Which share of Te replaced by Se brings the lattice parameter c of GeSn2Te4 (C2/m) to 7.0044 Å? We accept results within 0.0200 Å. Each run is done with CP2K 2026.2 at the LDA level. The list of possible settings is fixed: 0, 25, 50, 75 and 100 %. Runs at other settings are not possible.

Run 1 is at 25 % and gives 7.1462 Å. The result lies above the target. A second run at 50 % should show the direction. It gives 6.9921 Å. This matches 7.0044 Å within the tolerance. No further runs are needed. Interpolated between the runs, the setting for exactly 7.0044 Å is about 48.0 %.